For 10 crystals that contain phosphorus, the band gap is calculated successively with LAK in VASP until one is found with a value of 1.3 eV, within 0.1 eV. Structural relaxation preceded these calculations and was performed with r2SCAN. Each candidate's mean atomic mass has been determined previously and is shown below.

| candidate | structure | mean atomic mass (u) |
|---|---|---|
| Al2AsP | R3m | 40 |
| TaNbP2 | Pmm2 | 84 |
| CsK3P2O6F2 | Pmn2_1 | 32 |
| In5As4P | Imm2 | 90 |
| TaNbP2 | P3m1 | 84 |
| La2P | I4/mmm | 103 |
| TaReWP3 | Cm | 107 |
| NbP | P6_3/mmc | 62 |
| In5SbAs3P | Cm | 95 |
| AlGa3TlP5 | R3m | 60 |

Earlier results for crystals that contain phosphorus show that those with a higher mean atomic mass mostly have a smaller band gap, and this tendency guides the choice of candidates. The first calculation concerns TaNbP2 (P3m1) and yields a band gap of 0.0 eV. Because this value is below the target, the next calculation concerns NbP, whose mean atomic mass is lower, at 62 u. It returns 0.0 eV. As the result is too low, Al2AsP is chosen next, its mean atomic mass of 40 u being lower. It produces 2.1 eV. As the result is too high, AlGa3TlP5 is chosen next, its mean atomic mass of 60 u being higher. It produces 1.4 eV. Accordingly, this is the crystal sought, and no further candidates need to be examined.